Which of 12 sheets that contain molybdenum has an ionisation energy of 5.080 eV, within 0.060 eV? To answer this, we run r2SCAN+D3(BJ) calculations in the unnamed code, one candidate at a time.

Each candidate's mean nearest-neighbour distance is known from earlier calculations. The values are as follows.

```json
[
  {"candidate": "VMoO5", "form": "2 layers", "mean nearest-neighbour distance (Å)": 1.7099},
  {"candidate": "MoTeSe", "form": "2 layers", "mean nearest-neighbour distance (Å)": 2.5976},
  {"candidate": "WMoO4", "form": "2 layers", "mean nearest-neighbour distance (Å)": 2.0180},
  {"candidate": "WMoSe2S2", "form": "single layer", "mean nearest-neighbour distance (Å)": 2.4443},
  {"candidate": "Mo5Te2Se8", "form": "2 layers", "mean nearest-neighbour distance (Å)": 2.5471},
  {"candidate": "MoSeS", "form": "single layer", "mean nearest-neighbour distance (Å)": 2.4399},
  {"candidate": "WMoTe2S2", "form": "single layer", "mean nearest-neighbour distance (Å)": 2.5068},
  {"candidate": "MoS2", "form": "4 layers", "mean nearest-neighbour distance (Å)": 2.4008},
  {"candidate": "WMo2S6", "form": "single layer", "mean nearest-neighbour distance (Å)": 2.4013},
  {"candidate": "WMoTe4", "form": "single layer", "mean nearest-neighbour distance (Å)": 2.7204},
  {"candidate": "CdMoTeO6", "form": "2 layers", "mean nearest-neighbour distance (Å)": 1.8602},
  {"candidate": "NbReMoS6", "form": "single layer", "mean nearest-neighbour distance (Å)": 2.3993}
]
```

For sheets that contain molybdenum, earlier results link a larger mean nearest-neighbour distance to a lower ionisation energy in most cases, and this guides the choice. The first candidate is VMoO5, and its ionisation energy is 6.441 eV. This is above the target, so we pick a crystal with a larger mean nearest-neighbour distance next: WMoO4, with a mean nearest-neighbour distance of 2.0180 Å. It gives 6.545 eV. The rule of thumb fails for WMoO4, whose result lies further from the target. Clearly the mean nearest-neighbour distance does not tell the whole story, and the search goes on. Since the last value is too high, the next candidate is Mo5Te2Se8, with a larger mean nearest-neighbour distance of 2.5471 Å. We obtain 5.172 eV. From a linear estimate based on the last two results, we expect the target near a mean nearest-neighbour distance of 2.5826 Å. The nearest remaining candidate is MoTeSe, at 2.5976 Å, which yields 5.095 eV. The result falls within the tolerance, so this is the crystal the search is after.